Among 11 crystals of three elements, one with a Young's modulus of 89.3 GPa (tolerance 7.0 GPa) is sought. The Young's modulus is calculated candidate by candidate using revPBE in GPAW. Each candidate's mean nearest-neighbour distance is already known from earlier work and is given in the table below.

| candidate | structure | mean nearest-neighbour distance (Å) |
|---|---|---|
| AlFe2Mo | Heusler | 2.5469 |
| Al2SbAs | P3m1 | 2.5590 |
| RbPbI3 | cubic perovskite | 3.5149 |
| GaAlN2 | P-4m2 | 1.9413 |
| Mg4GeSn | P4/mmm | 2.8605 |
| YNiBi | half-Heusler | 2.8260 |
| YPtBi | half-Heusler | 2.9344 |
| LiZnAs | half-Heusler | 2.6106 |
| InAlSb2 | P-4m2 | 2.7631 |
| GaAlAs2 | P3m1 | 2.5026 |
| CsPbI3 | cubic perovskite | 3.5308 |

Among crystals of three elements, a larger mean nearest-neighbour distance has mostly gone with a lower Young's modulus in earlier results. The search uses this to pick the next candidate. The first candidate is InAlSb2, with a Young's modulus of 59.8 GPa. The result falls short of the target, so a crystal with a smaller mean nearest-neighbour distance is needed. Al2SbAs, with 2.5590 Å, gives 80.4 GPa. On a linear estimate, the target corresponds to a mean nearest-neighbour distance near 2.4708 Å. Among the remaining crystals GaAlAs2 is closest, at 2.5026 Å, and its result is 95.0 GPa. With this result the crystal sought has been found, and the search ends.